Screening of crystals that contain magnesium for mean nearest-neighbour distance

Which of 11 crystals that contain magnesium has a mean nearest-neighbour distance of 2.62 Å, to within 0.04 Å? To answer this, the mean nearest-neighbour distance is calculated for individual candidates in turn, using PBE in GPAW. The mean atomic mass of each candidate is already known and is listed below.

```
candidate      structure  mean atomic mass (u)
Mg2Zn3CdO6            C2                 37.76
MgAl10In            C2/m                 34.08
MgSc2Se4          spinel                 61.44
SrMgBr4           P4/mmm                 71.92
MgAuSn      half-Heusler                113.33
SrCaMg2H8          P-3m1                 15.36
MgCu3S4             P4mm                 42.90
MgZnSe2             R-3m                 61.91
MgSiN2             I-42d                 20.10
Mg3P2              Pn-3m                 26.97
MgCd3Te4            P3m1                108.99
```

For crystals that contain magnesium, earlier results indicate that the mean nearest-neighbour distance is mostly larger where the mean atomic mass is higher. This trend is used to select the next candidate.

1. The initial candidate is MgCu3S4, which gives 2.35 Å.
2. With the result too low, a candidate with a higher mean atomic mass is selected, namely MgZnSe2 at 61.91 u. It yields 2.70 Å.
3. Using a linear estimate from the last two results, the target corresponds to a mean atomic mass of about 57.56 u. MgSc2Se4 is closest with 61.44 u, and its calculation yields 2.62 Å.

The crystal sought has thus been found after three runs.